Finding the share of Zn replaced by Hg that gives ZnCd3S4 (Cm) a target band gap

To find the share of Zn replaced by Hg that brings the band gap of ZnCd3S4 (Cm) to 0.72 eV (within 0.03 eV), I ran a series of PBE calculations in GPAW 26.7.0. The structures were relaxed beforehand with r2SCAN, not with the method used for these values. Runs are only possible at 0, 33.3, 66.7 and 100 %, so I'll stick to those.

At 33.3 % the first calculation gives 1.07 eV. This is above the target, but one run isn't enough to know where to go, so the second run was at 0 %, giving 1.25 eV. Linearly, the last two runs point to about 98 %. I used 100 %, the nearest available setting, which comes out at 0.70 eV. That meets the target within the tolerance, after three runs.